We want to find, among 12 lead-doped crystals, one with a substitution energy of -0.41 eV (within 0.10 eV). Each candidate is calculated in turn using PBE+D3(BJ) in VASP.

The table below lists the distance to the site's neighbours of each candidate, as known from earlier calculations.

| candidate | crystal structure | defect | mean distance to neighbours (Å) |
|---|---|---|---|
| InTe | P6_3/mmc | Pb-doped, cell of 32 atoms | 3.00 |
| Bi5SbSe6 | P3m1 | Pb-doped, cell of 36 atoms | 3.05 |
| GaS | P6_3/mmc | Pb-doped, +1% biaxial strain in the (0001) plane, cell of 32 atoms | 2.67 |
| TaBiS4 | P-6m2 | Pb-doped, cell of 24 atoms | 2.69 |
| Sb2SeSI2 | P2_1/m | Pb-doped, cell of 24 atoms | 2.88 |
| SbI4 | Imma | Pb-doped, cell of 30 atoms | 3.22 |
| GaIn3Se3S | P3m1 | Pb-doped, +3% biaxial strain in the (0001) plane, cell of 32 atoms | 2.86 |
| Al4Se3S | P3m1 | Pb-doped, +3% biaxial strain in the (0001) plane, cell of 32 atoms | 2.76 |
| MnBi2Te4 | R-3m | Pb-doped, cell of 28 atoms | 3.13 |
| GaIn3S4 | P3m1 | Pb-doped, cell of 32 atoms | 2.76 |
| Bi2Sb2Te3Se3 | R3m | Pb-doped, cell of 30 atoms | 3.04 |
| Al2SeS | R3m | Pb-doped, cell of 28 atoms | 2.74 |

In lead-doped crystals, the distance to the site's neighbours and substitution energy have tended to move in opposite directions in earlier results: a larger distance to the site's neighbours mostly means a lower substitution energy. That guides the search.

Starting with Pb-doped Sb2SeSI2, the calculated substitution energy is 0.18 eV. This is too high. Going to a larger distance to the site's neighbours leads to Pb-doped InTe, at 3.00 Å, which gives 0.86 eV. Pb-doped InTe does not follow the rule of thumb: its result is further from the target. So other factors besides the distance to the site's neighbours play a role. Since the result is too high, I moved to a crystal with a larger distance to the site's neighbours, namely Pb-doped MnBi2Te4 (3.13 Å), which gives -0.31 eV. This crystal matches the target within tolerance, which ends the search.